Aim: among 14 crystals that contain antimony, find one with a band gap of 1.00 eV, within 0.06 eV. Candidates are calculated one by one with HSE06 in VASP. The structures used here were first relaxed with PBE. The mean atomic mass is already known for each candidate:

| candidate | mean atomic mass (u) |
|---|---|
| Li2BiSbS4 (Pmma) | 59.11 |
| AlIn3Sb4 (R3m) | 107.31 |
| In2SbN (P-4m2) | 91.35 |
| Al5GaSb3As2P (Pm) | 62.56 |
| Ga3SbAsP (Cm) | 72.80 |
| Y2Pt2SbAs (R3m) | 127.44 |
| NaMgSb (P4/nmm) | 56.35 |
| In4Sb3As (P-4m2) | 112.44 |
| Sc2AlGaSb4 (P4/mmm) | 84.21 |
| AlIn2SbN2 (I-4m2) | 67.73 |
| Na6BiSb (P-6m2) | 58.59 |
| PbSbAsO6 (P312) | 55.54 |
| LiSbSe2 (P2_1/m) | 71.66 |
| Na3Sb (P6_3/mmc) | 47.68 |

The choice of candidate relies on earlier results for crystals that contain antimony, in which a higher mean atomic mass mostly came with a smaller band gap. Starting with Na6BiSb, the band gap comes out as 0.48 eV. Since the value is below the target, Na3Sb follows, with its lower mean atomic mass of 47.68 u. It gives 0.99 eV. That matches the target within tolerance. The search ends with this crystal.